Here I look among 12 crystals of space group P1 for one with a transverse speed of sound of 2.561 km/s within 0.060 km/s, calculating each candidate in turn with SevenNet-l3i5 in SevenNet 0.13.0. From earlier calculations, the candidates have the following volumes per atom.

| candidate | volume per atom (Å³) |
|---|---|
| La9Pd4Pt2 | 28.299 |
| Al3GaTeSeS2 | 26.766 |
| AlGa3In2Sb3As3 | 28.730 |
| LuYSiGeO7 | 13.569 |
| SiGe3N4O2 | 13.633 |
| ZrHfTi2N4O2 | 11.776 |
| TiGe2S2O4 | 18.681 |
| MgZnCdO3 | 13.771 |
| TaSbO5 | 14.114 |
| Mg4SiGe2SnO12 | 11.430 |
| Al2GaInSbN3 | 16.319 |
| ZrHf3O8 | 11.828 |

Earlier results for crystals of space group P1 show that those with a larger volume per atom mostly have a lower transverse speed of sound. I use this to choose the next candidate. For SiGe3N4O2, my first candidate, I obtain 3.913 km/s. The result is above the target. Next I try Al3GaTeSeS2, whose volume per atom is larger (26.766 Å³), and obtain 2.122 km/s. The value is too low, so the next candidate is TiGe2S2O4, with a smaller volume per atom of 18.681 Å³. It yields 2.294 km/s. The result is below the target. Next I try Al2GaInSbN3, whose volume per atom is smaller (16.319 Å³), and obtain 2.207 km/s. The value for Al2GaInSbN3 moved the wrong way. The volume per atom is clearly not the only thing that counts, and I continue. To bring the value up I need a smaller volume per atom, so I calculate MgZnCdO3 (13.771 Å³) and find 2.546 km/s. That matches the target of 2.561 km/s within the tolerance, so I stop here.